### Adjustment of share of Ca replaced by Cd to set the mean nearest-neighbour distance of CaF2 (fluorite)

Calculations with PBE in the unnamed plane-wave code were used to find the share of Ca replaced by Cd giving CaF2 (fluorite) a mean nearest-neighbour distance of 2.3838 Å, within 0.0006 Å. The set of settings was fixed in advance at 0, 25, 50, 75 and 100 %, so runs could be made at these values only.

At 50 %, the first run gave 2.3802 Å.
Too low so far. One run alone could not show the direction, and a second was made at 100 %, with 2.3736 Å.
From the last two runs, a linear estimate pointed to about 23 %. At 25 %, the nearest setting available, the result was 2.3835 Å.
This was within the tolerance, and the search ended after three runs.